The question was which of 13 aluminium vacancies comes to a defect formation energy of 7.70 eV, within 0.40 eV. I calculated the defect formation energy one candidate at a time with r2SCAN in the unnamed code.

Each candidate's outward shift of the neighbours was already available from earlier calculations, and the table below lists them.

```
candidate,crystal structure,defect,mean outward shift of neighbours (Å)
Nb3AlC2,P6_3/mmc,"Al vacancy, cell of 47 atoms",-0.01
ThAl8Fe4,I4/mmm,"Al vacancy (10-fold site), cell of 25 atoms",-0.03
AlGa,Pm,"Al vacancy (next to 8 Al and 4 Ga), cell of 31 atoms",-0.06
Al3Ru2,I4/mmm,"Al vacancy (next to 6 Al and 8 Ru), cell of 44 atoms",-0.01
ScAl2InO6,R3,"Al vacancy (site 2 of 2), cell of 39 atoms",0.18
Sc3Al2InN6,P3m1,"Al vacancy (site 2 of 2), cell of 47 atoms",0.13
TaAlCu,Amm2,"Al vacancy (next to 2 Al, 4 Cu and 6 Ta), cell of 35 atoms",-0.04
ZrAl3,I4/mmm,"Al vacancy (site 3 of 3), cell of 39 atoms",-0.01
AlGa3O6,R3,"Al vacancy, cell of 39 atoms",0.19
Al4As3P,Amm2,"Al vacancy (next to 3 As and 1 P), cell of 63 atoms",-0.09
TaNbAl6,Cmmm,"Al vacancy (site 1 of 3), cell of 31 atoms",-0.02
AlGaO3,R32,"Al vacancy, cell of 39 atoms",0.18
Na7Al3O8,P-1,"Al vacancy (site 3 of 3), cell of 35 atoms",0.32
```

In earlier results for aluminium vacancies, the ones with a larger outward shift of the neighbours mostly have a higher defect formation energy too, so I picked candidates with that in mind.

For the Al vacancy in ScAl2InO6, the first one I calculated, the result was 12.99 eV.

To bring the value down, the next candidate needed a smaller outward shift of the neighbours, so I took the Al vacancy in Nb3AlC2 (-0.01 Å), which gave 3.25 eV.

Since the result was below the target, I moved to the Al vacancy in Sc3Al2InN6, with a larger outward shift of the neighbours of 0.13 Å, and got 7.52 eV.

That matches 7.70 eV, so this crystal is the one the search was after.